### Finding the pressure that gives Sn3PbTe4 (Pm-3m) a chosen density

The task is to find the pressure at which the density of Sn3PbTe4 (Pm-3m) reaches 7.5 g/cm³, within 0.1 g/cm³. We answer this with r2SCAN calculations in VASP 6.6.1. Calculations are available only at the following settings: 0, 1.5, 3 and 6 GPa.

At 0 GPa, the first calculation gives 6.8 g/cm³. The next run uses 3 GPa. It was chosen because the value so far is too low and because pressure raises the density. The result is 7.2 g/cm³. Drawing a straight line through the last two results, we expect the target near 5.2 GPa. We run the closest available setting, 6 GPa, and get 7.5 g/cm³. The result is within the tolerance, which ends the search.